We want the biaxial strain in the (0001) plane at which VCu3SeS3 (R3m) has a volume per atom of 19.992 Å³, give or take 0.030 Å³. To find it we run r2SCAN calculations with VASP. What we have to work with is a fixed set of settings, namely 0, +0.75, +1.5 and +2.25 %.

The first run is at +1.5 %, and it comes out at 20.333 Å³.

What we have so far is too high. Physics helps here: stretching a crystal usually gives it more volume. Following that, the next setting is +0.75 %, and it gives 20.154 Å³.

The linear estimate from the last two runs is about +0.07 %. We take 0 %, as close as we can get, which gives 19.979 Å³.

So we have hit the target of 19.992 Å³ within the tolerance, and it took three runs in total.

To keep track of everything, the table below collects every run described above, in the order it was made.

```
strain (%)  volume per atom (Å³)
1.5                       20.333
0.75                      20.154
0                         19.979
```